Target: a band gap of 0.60 eV (tolerance 0.01 eV) for WMoSe4 (P-6m2), to be reached by adjusting the biaxial strain in the (0001) plane. Method LDA, code Elk. The crystal structures had been relaxed beforehand with PBE+D3(BJ). Only the settings -1.5, 0, +1.5 and +3 % are available for runs.

The search begins at 0 %, which gives 0.73 eV. This is above the target. One run does not show which way to go, so a second run is made at +3 %. It gives 0.60 eV. With 0.60 eV at +3 %, the target is met after two runs.